At which pressure does the lattice parameter a of TiRu (CsCl type) reach 3.0045 Å, within 0.0010 Å? This is determined here through LDA calculations in Quantum ESPRESSO. Calculations are available only at the following settings: 0, 1.5, 3, 4.5 and 6 GPa.

At 0 GPa, the initial calculation yields 3.0216 Å. At this stage the result is too high. It is known that pressure usually shortens the lattice parameters. The search therefore moves to 3 GPa, where the value is 3.0098 Å. From the last two runs, a linear estimate puts the target at approximately 4.3 GPa. The nearest setting that can be used is 4.5 GPa, which gives 3.0040 Å. With this result inside the tolerance, the search stops.

All runs are summarised in the following table in chronological order.

| pressure (GPa) | a (Å) |
|---|---|
| 0 | 3.0216 |
| 3 | 3.0098 |
| 4.5 | 3.0040 |